# A screen of crystals of three elements for a chosen density

We search 12 crystals of three elements for a density of 5.24 g/cm³, within 0.20 g/cm³, and calculate the density for one candidate at a time with PBEsol in the unnamed plane-wave code.

We already know the mean atomic mass of all candidates, as the following table shows.

```
candidate,structure,mean atomic mass (u)
FeTeAs,P2_1/c,86
SrLi4P2,R-3m,25
CdGeAs2,P-4m2,84
Mg3Zn5O8,Cm,33
Ga8Sb5P3,R3m,79
Al3Ga5As8,R3m,64
Ni3CuN,Pm-3m,51
Ba2ZnN2,I4/mmm,74
V2GeC,P6_3/mmc,47
Be3BiSb,Pm-3m,72
LiHF2,R-3m,11
Mg9BiSb5,P31m,69
```

Earlier results for crystals of three elements show that those with a higher mean atomic mass mostly have a higher density. I use this to guide the choice.

We start with Mg9BiSb5, whose density comes out at 4.40 g/cm³.

This is below the target, so we pick a crystal with a higher mean atomic mass next: Ga8Sb5P3, with a mean atomic mass of 79 u. It gives 5.18 g/cm³.

That is close enough to 5.24 g/cm³, and the search ends with this crystal.